Among 11 crystals of three elements, we searched for one with a maximum zone-centre phonon frequency without LO shift of 230 cm⁻¹, within 20 cm⁻¹, calculating one candidate at a time with UPET at the PET-MAD-S 1.6 level.

The table below gives the known mean atomic mass for all candidates.

| candidate | structure | mean atomic mass (u) |
|---|---|---|
| NaSbF4 | R-3m | 37 |
| Li2CuAs | Heusler | 38 |
| Cd2SeS | R-3m | 84 |
| TaMoAs3 | C2/m | 100 |
| Ga3InSb4 | P-4m2 | 101 |
| Hf3W2C5 | I-4m2 | 96 |
| Li2AlAg | F-43m | 37 |
| HfTiO4 | P2_1/c | 48 |
| BaLiP | P-6m2 | 58 |
| Si3GeC2 | Cm | 30 |
| Ti3VSi4 | Pm | 38 |

The choice among the candidates is guided by earlier results for crystals of three elements, in which a higher mean atomic mass mostly came with a lower maximum zone-centre phonon frequency without LO shift.

We began with NaSbF4, whose maximum zone-centre phonon frequency without LO shift comes out as 434 cm⁻¹. With the result above the target, we turned to BaLiP, whose mean atomic mass of 58 u is higher, and found 359 cm⁻¹. On a linear estimate from the two most recent results, the target corresponds to a mean atomic mass near 94 u. The closest remaining candidate is Hf3W2C5, at 96 u. Its result is 723 cm⁻¹. Contrary to the rule of thumb, the result for Hf3W2C5 moved away from the target, which shows that the mean atomic mass alone does not determine the outcome. As the result is too high, Ga3InSb4 was taken next because of its higher mean atomic mass, 101 u, and it gives 217 cm⁻¹. With this result, the search has found the crystal it was looking for, after four runs.